Problem: which of 10 crystals that contain beryllium has a volume per atom of 10.0 Å³, within 0.4 Å³? We calculate the volume per atom one candidate at a time, with LDA in VASP 6.6.1.

We already have the mean atomic mass for each crystal. It is shown in the table.

| candidate | mean atomic mass (u) |
|---|---|
| Be5Pd (F-43m) | 25 |
| CaBeBC (P3m1) | 18 |
| Be2C (antifluorite) | 10 |
| BeSe2 (C2/c) | 56 |
| BeAu (P2_13) | 103 |
| SrBe3 (Cu3Au type) | 29 |
| BeSiSb2 (P-4m2) | 70 |
| Be3Pd (I4/mmm) | 33 |
| NaBeH3 (cubic perovskite) | 7 |
| BeSe (zinc blende) | 44 |

For crystals that contain beryllium, earlier results link the mean atomic mass to the volume per atom. A higher mean atomic mass mostly comes with a larger volume per atom. The search follows this trend.

Step 1: calculate BeSe. The result is 16.5 Å³.

The result exceeds the target. The next candidate should have a lower mean atomic mass. We take Be2C, whose mean atomic mass is 10 u, and obtain 6.5 Å³.

From the last two points, a straight line predicts a mean atomic mass of roughly 22 u. The nearest remaining crystal is Be5Pd, with 25 u. It yields 8.5 Å³.

We draw a straight line through the last two results. It reaches the target near a mean atomic mass of 36 u. The closest candidate left is Be3Pd (33 u), which gives 9.5 Å³.

The results so far, together with the rule that guided the search, place the wanted crystal at a mean atomic mass between 33 u and 44 u. None of the untried candidates has a mean atomic mass in that range. The closest result was that of Be3Pd, at 9.5 Å³. The search therefore ends here without a match.